Locating a specified density among crystals that contain beryllium

Candidates: 17 crystals that contain beryllium. The density of each is calculated in turn with PET-MAD-S 1.6 in UPET until one reaches 3.9 g/cm³ within 0.1 g/cm³. Each candidate's mean atomic mass is available in advance, as listed:

| candidate | structure | mean atomic mass (u) |
|---|---|---|
| LiBeSb | P6_3/mmc | 46 |
| Be5TeS4 | I-4m2 | 30 |
| BeAg2PbS4 | I-42m | 70 |
| Be2TeSe | P-4m2 | 56 |
| La2Be3As4 | P-6m2 | 67 |
| BeS | zinc blende | 21 |
| Be3Cd3SeS5 | P3m1 | 50 |
| KBeSb | P6_3/mmc | 57 |
| Zn2Be | Amm2 | 47 |
| BeF2 | fluorite | 16 |
| BeCdHgSe3 | P3m1 | 93 |
| BeAu4S6 | R-3m | 90 |
| Zn3BeSeS3 | R3m | 48 |
| LiBe2GePb | P4/nmm | 61 |
| Be3Cd4Te6Se | Cm | 94 |
| BeTe | NiAs type | 68 |
| ZnBePb2As4 | P1 | 99 |

The choice of candidate follows a trend seen in earlier results for crystals that contain beryllium. There, a higher mean atomic mass mostly comes with a higher density.

BeAg2PbS4 is calculated first. Its density is 5.3 g/cm³. To bring the value down, a crystal with a lower mean atomic mass is taken: LiBeSb, at 46 u. Its result is 3.9 g/cm³. This crystal is the one sought. The search is complete.